For InP (zinc blende), the aim is a density of 4.84 g/cm³, within 0.01 g/cm³. The question is what biaxial strain in the (110) plane gets there, and r2SCAN calculations in VASP 6.6.1 answer it. Runs are possible at -2.25, -1.5, -0.75 and 0 %, and at no other settings.

The first run, at 0 %, gives 4.70 g/cm³. The result so far is too low, and physics points the way: stretching a crystal usually lowers its density. Moving accordingly to −0.75 % gives 4.75 g/cm³. Drawing a straight line through the last two results points to roughly −2.10 %. The closest setting on offer, −2.25 %, yields 4.84 g/cm³. This lands close enough to the target of 4.84 g/cm³, and the search stops there.

The table that follows gathers every run in this search, from first to last.

| strain (%) | density (g/cm³) |
|---|---|
| 0 | 4.70 |
| −0.75 | 4.75 |
| −2.25 | 4.84 |